# A wanted shortest interatomic distance for AuCl (CsCl type), reached by changing the pressure

Goal: the pressure at which the shortest interatomic distance of AuCl (CsCl type) reaches 2.52 Å, within 0.02 Å. Calculations use r2SCAN in the unnamed code. The choice is limited to -2, -1, 0, 3, 7, 15, 30, 50 and 100 GPa. Runs at other settings are not possible.

Starting point: 0 GPa. Result: 2.94 Å. The result is too high. From physics, pressure usually brings the atoms closer together. That points to 7 GPa as the next setting. 7 GPa gives 2.86 Å. The last two points on a straight line give about 36.7 GPa for the target. The run goes to 30 GPa, the nearest option, and gives 2.72 Å. Drawing a straight line through the two latest runs points to about 62.9 GPa. So the next run is at 50 GPa, which gives 2.65 Å. By a straight line through the last two results, the target lies near 87.1 GPa. 100 GPa is the closest setting available. It yields 2.53 Å. This is within the tolerance. The search ends here.